The aim of this series of runs is to find the biaxial strain in the (100) plane at which the volume per atom of Co6Pd (C2/m) reaches 11.35 Å³, within 0.02 Å³. Each run is a PET-OMat-S calculation in UPET. Runs can be carried out at -3, -2, -1 and 0 % and at no other settings.

The search begins at 0 %, where the result is 11.58 Å³.

The result up to here was too high. Given that stretching a crystal usually gives it more volume, the appropriate next setting was −2 %, and it gave 11.35 Å³.

This is within the tolerance of the target, so the search ended here after two runs.